Search over biaxial strain in the (001) plane for a target mean nearest-neighbour distance of Mn2FeO3 (P2/m)

At which biaxial strain in the (001) plane does the mean nearest-neighbour distance of Mn2FeO3 (P2/m) reach 2.1708 Å, within 0.0009 Å? PBE calculations in VASP answer this. You can run the calculation at -2.25, -1.5, -0.75 and 0 %, but at no other setting.

We start at -2.25 % and obtain 2.1603 Å. The value so far is too low. Since stretching a crystal usually moves its atoms apart, the next setting is -0.75 %, which gives 2.1714 Å. That meets the target 2.1708 Å within the tolerance. Search complete after two runs.